**Selecting from films that contain nitrogen on the basis of ionisation energy**

The aim is to identify, from 12 films that contain nitrogen, a crystal whose ionisation energy equals 2.54 eV with a tolerance of 0.10 eV. Candidates are calculated one after another with PBEsol in Quantum ESPRESSO. Previously computed values of the mean nearest-neighbour distance are collected for all candidates in the following table.

| candidate | crystal structure | film | mean nearest-neighbour distance (Å) |
|---|---|---|---|
| Hf2N2O(001) | C2/c | 9.6 Å | 2.02 |
| GaAl3N4(11-20) | P3m1 | 7.8 Å | 1.85 |
| CdGeN2(11-20) | P3m1 | 6.6 Å | 1.90 |
| Sc3Al2N5(100) | C2/m | 8.8 Å | 1.99 |
| Sc2AlGaN4(110) | P4/mmm | 8.7 Å | 2.07 |
| InN(10-10) | wurtzite | 12.3 Å | 2.10 |
| AlGaPN(010) | Cm | 7.0 Å | 1.98 |
| B4PN3(11-20) | P3m1 | 6.7 Å | 1.56 |
| ScInN2(010) | Pna2_1 | 3.5 Å | 2.00 |
| Ca2AuN(110) | Cmcm | 6.8 Å | 2.38 |
| ZnSiN2(11-20) | P3m1 | 7.6 Å | 1.76 |
| GaIn3N4(010) | Cm | 6.9 Å | 2.00 |

Earlier results for films that contain nitrogen indicate that those with a larger mean nearest-neighbour distance mostly have a lower ionisation energy, and this trend guides the choice of candidates.

1. We begin with GaIn3N4(010), for which the ionisation energy is 5.46 eV.
2. The result is above the target, so Ca2AuN(110), with a larger mean nearest-neighbour distance of 2.38 Å, is calculated next and gives 2.57 eV.

The result agrees with 2.54 eV within the tolerance, so this crystal is the one sought.